**Screening of crystals of four elements for a target maximum zone-centre phonon frequency without LO shift**

The search covers 10 crystals of four elements, with the aim of finding a maximum zone-centre phonon frequency without LO shift of 106 cm⁻¹ (tolerance 20 cm⁻¹). Candidates were calculated one after another with MACE-MPA-0 in MACE. For each candidate, the mean nearest-neighbour distance is available from earlier calculations and is given in the following table.

\begin{tabular}{lr}
\hline
candidate & mean nearest-neighbour distance (Å) \\
\hline
KBa2BrO6 (Fm-3m) & 2.1230 \\
SrZrTi2O6 (P4/mmm) & 2.0866 \\
SnPbSeS (P4/mmm) & 3.0205 \\
Cs2Rb2Br2O (I4/mmm) & 2.9843 \\
Y2SiGeO7 (Pm) & 1.7871 \\
SrCa3Nb2O9 (P-3m1) & 2.1141 \\
TiTaV2O8 (Pm) & 1.9280 \\
KLaRu2O6 (I-42m) & 2.1183 \\
Zr2TiWSi4 (Pmm2) & 2.5958 \\
KLaHf2O6 (Amm2) & 2.1933 \\
\hline
\end{tabular}

Among crystals of four elements, a larger mean nearest-neighbour distance has mostly gone with a lower maximum zone-centre phonon frequency without LO shift in earlier results, and the selection was made accordingly.

1. The calculation for KLaHf2O6, taken first, yields 763 cm⁻¹.
2. The value lies above the target. Cs2Rb2Br2O, whose mean nearest-neighbour distance is larger at 2.9843 Å, was calculated next and gives 244 cm⁻¹.
3. Too high. Moving to a larger mean nearest-neighbour distance, the next candidate is SnPbSeS (3.0205 Å), which yields 101 cm⁻¹.

This crystal meets the criterion, and the search stops here.